# Biaxial strain in the (001) plane as a route to a target volume per atom in Si3Ge5 (Cm)

This search looks for the biaxial strain in the (001) plane at which the volume per atom of Si3Ge5 (Cm) equals 21.897 Å³, to within 0.020 Å³. All runs are done with Tersoff in LAMMPS 22 Jul 2025. The search is limited to the settings 0, +0.5, +1 and +1.5 %, since runs are possible there and nowhere else.

A first run at 0 % gives 21.601 Å³.

The current result is too low, and stretching a crystal usually gives it more volume. The search therefore continues with +1 %, which gives 21.903 Å³.

This result is close enough to the target, so no further run is needed.

By interpolation, the setting for exactly 21.897 Å³ is about +0.980 %.